We want to find the biaxial strain in the (0001) plane at which the band gap of SrCa2As2 (P-3m1) comes to 2.032 eV, to within 0.020 eV, using HSE06 calculations in VASP. The crystal structures were relaxed beforehand with r2SCAN, a different method from the one used for these values. Only the settings -2.4, -1.2, 0, +1.2 and +2.4 % are available for runs.

The first run, at 0 %, gives 2.200 eV. Too high, and with one run we do not know in which direction to change the setting. The second run, at +1.2 %, gives 2.119 eV. A linear estimate from the two most recent runs gives about +2.5 %. The nearest available setting is +2.4 %, which yields 2.027 eV. That result falls inside the tolerance, and the search ends after three runs.